Using r2SCAN+D3(BJ)-ATM in the unnamed code, I searched for the biaxial strain in the (010) plane at which Sc7InN8 (C2/m) has a volume per atom of 11.36 Å³, within 0.02 Å³. My runs can be set up at -1, -0.5, 0, +0.5 and +1 % and nowhere else.

A first calculation at 0 % gives 11.45 Å³.
So far the value is too high. Since stretching a crystal usually gives it more volume, I moved to -0.5 %, which gives 11.36 Å³.
The result meets the target of 11.36 Å³ within the tolerance, so the search ends after two runs.